Screening crystals that contain phosphorus by band gap

Which of 13 crystals that contain phosphorus has a band gap of 2.76 eV, within 0.07 eV? Band gap is calculated one candidate at a time with G0W0@PBEsol in VASP 6.6.1. Before these runs, each structure was relaxed with PBEsol. Mean atomic mass, already known, for each candidate:

```
candidate   structure  mean atomic mass (u)
Al3GaP4         P-43m                  34.3
Ga2AsP          P-4m2                  61.3
Ca2PCl           P3m1                  36.6
NaCaP           P-62m                  31.3
AlIn2P3          P3m1                  58.3
Ga3SbP2         I-4m2                  65.5
Ga2AsP             Cm                  61.3
GaInAsP           R3m                  72.6
Al2Ga2AsP3       Amm2                  45.2
K3Li3AsP          R3m                  30.5
Al2InP3          Imm2                  43.6
AlP          wurtzite                  29.0
LiPN2           I-42d                  16.5
```

Earlier results for crystals that contain phosphorus show that those with a higher mean atomic mass mostly have a smaller band gap. This guides the choice. First candidate: AlIn2P3, band gap 1.90 eV. That is too low, so the next candidate has a lower mean atomic mass: Al2Ga2AsP3, with 45.2 u. It gives 1.92 eV. The value lies below the target, and a candidate with a lower mean atomic mass is taken: NaCaP (31.3 u), which gives 2.32 eV. The result is too low, so AlP follows, its mean atomic mass lower at 29.0 u. Result 2.76 eV. That meets the target. The search ends with this crystal after four runs.